### Al2AsP (R3m): adjusting share of As replaced by Sb to reach a set volume per atom

Runs with PBEsol in VASP search for the share of As replaced by Sb that brings the volume per atom of Al2AsP (R3m) to 23.09 Å³, within 0.10 Å³. At 0, 25, 50, 75 and 100 % a run is possible, and at no other setting.

Starting at 0 % yields 21.66 Å³. Already at an end of the range, the first run gave a value that is too low. That leaves settings on one side only. Next is 50 %, which gives 23.12 Å³. Close enough to 23.09 Å³. The search stops after two runs.